The aim was to find the biaxial strain in the (001) plane for which the band gap of Mo4Se7S (Pm) equals 0.746 eV to within 0.007 eV. To this end, LDA calculations were run with PySCF. The calculations were based on structures relaxed in advance with rev-vdW-DF2. Runs are available at -1.5, -0.75, 0, +0.75 and +1.5 % only.

The starting point was 0 %, for which 0.782 eV was found. With the value above the target and only one run available, a second point was required. At −1.5 %, 0.841 eV was obtained.

A straight line through the last two runs reaches the target at about +0.92 %. The nearest available setting, +0.75 %, was used next and gave 0.749 eV. The tolerance is met, and the search is concluded with three runs in total.